Calculations with PBEsol in Quantum ESPRESSO search 17 films with (11-20) faces that contain phosphorus for an electron affinity of 5.206 eV, within 0.040 eV, one candidate at a time.

The following table reports the band gap of each candidate as known from earlier calculations.

```
candidate           crystal structure   film  band gap (eV)
Al4GaSb3P2(11-20)                 R3m  4.2 Å           1.52
Al4GaP5(11-20)                    R3m  5.8 Å           0.36
GaInP2(11-20)                    P3m1  4.0 Å           1.84
Ga3AsP2(11-20)                   P3m1  3.9 Å           1.68
Al3In2P5(11-20)                   R3m  8.0 Å           1.28
Ga5As4P(11-20)                    R3m  7.9 Å           0.94
In2AsP(11-20)                    P3m1  6.3 Å           1.08
AlGa2P2N(11-20)                  P3m1  5.5 Å           0.55
AlIn4AsP4(11-20)                  R3m  4.1 Å           1.76
AlGaSbP(11-20)                   P3m1  4.1 Å           1.55
AlGaInP3(11-20)                  P3m1  7.9 Å           1.27
In3Sb2P(11-20)                   P3m1  8.9 Å           0.85
GaBP2(11-20)                     P3m1  7.0 Å           0.89
Al2GaP3(11-20)                   P3m1  7.7 Å           1.24
Al3Ga2As3P2(11-20)                R3m  7.9 Å           1.05
Al2Ga3P4N(11-20)                  R3m  3.7 Å           2.26
Al2In3P5(11-20)                   R3m  4.0 Å           1.89
```

Earlier results for films with (11-20) faces that contain phosphorus show that those with a larger band gap mostly have a smaller electron affinity, and this guides the choice of the next candidate.

First in line is AlGa2P2N(11-20), with a calculated electron affinity of 4.762 eV. Too low, so we pick a crystal with a smaller band gap. The choice is Al4GaP5(11-20), at 0.36 eV, which gives 5.233 eV. This crystal is the one the search looks for, so the search ends.